Which of 9 crystals that contain bromine has a band gap of 2.155 eV, within 0.090 eV? The band gap is calculated with vdW-DF-cx in VASP, one candidate at a time. Before these runs the structures were relaxed with a different method, PBE+D3(BJ).

The mean atomic mass of each candidate is already known:

| candidate | structure | mean atomic mass (u) |
|---|---|---|
| LaIBr | P-3m1 | 115.24 |
| BiBr3 | P-31m | 112.17 |
| MgZnI2Br2 | Pmm2 | 83.88 |
| LaIBr | P-6m2 | 115.24 |
| MgCdI2Br2 | Pmm2 | 91.72 |
| NaSbBr2Cl2 | Pm | 62.58 |
| MgPbI2Br2 | Pmm2 | 107.52 |
| AuBr | P4_2/ncm | 138.44 |
| MoTe4Br | P-1 | 114.38 |

For crystals that contain bromine, a higher mean atomic mass has mostly gone with a smaller band gap in earlier results. This guides the choice here.

Began with AuBr and got 1.441 eV.

The value is too low, so the next pick has a lower mean atomic mass. LaIBr (P-3m1), with 115.24 u, gives 0.000 eV.

LaIBr (P-3m1) breaks the rule of thumb, moving away from the target. So the mean atomic mass does not settle the matter by itself. Carrying on. Going to a lower mean atomic mass because the value is too low: MgZnI2Br2, mean atomic mass 83.88 u, result 2.305 eV.

A straight line through the last two results puts the target at a mean atomic mass of about 85.92 u. Nearest of those left is MgCdI2Br2, at 91.72 u, and it gives 2.216 eV.

Match found: this is the crystal that was looked for. Search closed.